Our goal is a density of states near the Fermi level of 0.85 states/eV per atom for TaVRu2 (P4/mmm), within 0.01 states/eV per atom, and the setting we can change is the biaxial strain in the (001) plane. We find it by running LDA calculations in GPAW 26.7.0. The crystal structures used here were relaxed beforehand with a different method, r2SCAN. We cannot choose any setting we like here. The only ones we can run are -2.25, -1.5, -0.75 and 0 %.

As a starting point we choose 0 %, and the calculation gives 0.99 states/eV per atom. A value that is too high at an extreme setting narrows the search a good deal: only the settings on one side are left. Following this, we move on to −1.5 %. The calculation gives 0.89 states/eV per atom. The last two runs define a straight line, and that line reaches the target near −2.10 %. The closest setting on offer is −2.25 %. It gives 0.86 states/eV per atom. That result lies within the tolerance, and we can stop here. The search took three runs.